Searching crystals that contain selenium for a target band gap

We look among 11 crystals that contain selenium for one with a band gap of 1.63 eV, to within 0.10 eV. Each candidate is calculated separately with HSE06@PBE in GPAW 26.7.0. Structural relaxation was done separately, with PBEsol, ahead of the calculations reported here. The candidates and their known mean atomic mass are listed below.

| candidate | structure | mean atomic mass (u) |
|---|---|---|
| SnSeS | Imma | 77 |
| Mg4Se3S | Cc | 46 |
| Zn2SeS | I2_12_12_1 | 60 |
| Cd2SeS | Cm | 84 |
| LiAsSe2 | Cc | 60 |
| Zn3HgSe4 | Pm | 89 |
| HgAl2Se4 | I-4 | 81 |
| BaSeO4 | F-43m | 47 |
| Zn4SeS3 | P-43m | 55 |
| BPSe4 | I-4 | 60 |
| ZrHfSe4 | P4/nbm | 98 |

In earlier results for crystals that contain selenium, candidates with a higher mean atomic mass mostly showed a smaller band gap. That trend guides the selection here.

We start with Zn3HgSe4. It gives 1.46 eV.

The result falls short, so we pick Cd2SeS, with a lower mean atomic mass of 84 u. Its result is 1.69 eV.

That meets the requirement, and this crystal is the one the search was after. The search took two runs.